### Finding a crystal with the wanted change in volume per atom among point defects in crystals that contain sulfur

Which of these 13 point defects in crystals that contain sulfur has a change in volume per atom of 1.41 %, within 0.10 %? I calculated the change in volume per atom with SevenNet-0 in SevenNet 0.13.0, one candidate at a time. From earlier calculations I have the distance to the site's neighbours for every candidate:

```
candidate    crystal structure                                                                defect  mean distance to neighbours (Å)
MgZn4Se4S                  R3m                                            Te-doped, cell of 30 atoms                             2.69
Cu2ZnSnS4                  I-4                                            Sb-doped, cell of 32 atoms                             2.56
PtS                   P4_2/mmc  Cl-doped, −0.75% biaxial strain in the (001) plane, cell of 32 atoms                             2.54
Zn5SeS4                    R3m                                            Al-doped, cell of 30 atoms                             2.33
Mg2Zn3S5                   R3m                                            Li-doped, cell of 40 atoms                             2.38
ZnCd2TeSeS                Pmm2                                            Sb-doped, cell of 24 atoms                             2.70
AlInS3                     R32                                            Hg-doped, cell of 30 atoms                             2.94
ReTeS                    F-43m                                                              12.5% As                             2.48
Zr2Sn2Se3S5                 Cm                                             P-doped, cell of 24 atoms                             2.59
Mg2SnPb3S6                P3m1                                            Te-doped, cell of 36 atoms                             3.13
Cu3AsS4                  P-43m                                            Cl-doped, cell of 32 atoms                             2.55
Zn4SeS3                   P3m1                                                              16.7% As                             2.40
ZnCd3Se2S2                P3m1                                             I-doped, cell of 32 atoms                             2.95
```

The choice follows a trend seen earlier among point defects in crystals that contain sulfur, where a larger distance to the site's neighbours mostly goes with a larger change in volume per atom.

For Li-doped Mg2Zn3S5, the first one I calculated, the change in volume per atom is −0.30 %.

Since the result is below the target, I picked Sb-doped ZnCd2TeSeS, with a larger distance to the site's neighbours of 2.70 Å. Its result is 3.13 %.

A straight line through the last two results puts the target at a distance to the site's neighbours of about 2.54 Å. The nearest candidate left is Cl-doped PtS (2.54 Å), and it gives 0.70 %.

From a linear estimate over the last two runs, the distance to the site's neighbours should be about 2.59 Å. The closest remaining candidate is P-doped Zr2Sn2Se3S5 at 2.59 Å, which gives 0.14 %.

The result for P-doped Zr2Sn2Se3S5 moved away from the target, against the rule of thumb, so distance to the site's neighbours is not all that counts. I continued the search. Since the result is below the target, I picked Te-doped MgZn4Se4S, with a larger distance to the site's neighbours of 2.69 Å. Its result is 1.47 %.

That is close enough to 1.41 %, so the search ends with this crystal.